For In4TeSeS2 (P3m1), the biaxial strain in the (0001) plane is sought that gives a volume per atom of 30.66 Å³, with a tolerance of 0.06 Å³. All runs use MACE-MPA-0+D3(BJ) in MACE. Calculations can be carried out at the following settings only: 0, +1, +2 and +3 %.

Starting at +3 %, the calculation yields 31.12 Å³. At this stage the result is too high, and stretching a crystal usually gives it more volume. Setting +1 % is therefore run next. It gives 30.27 Å³. On a linear estimate the target lies at about +1.9 %. Of the settings available, +2 % is nearest. It gives 30.70 Å³. With this result inside the tolerance, the search is concluded.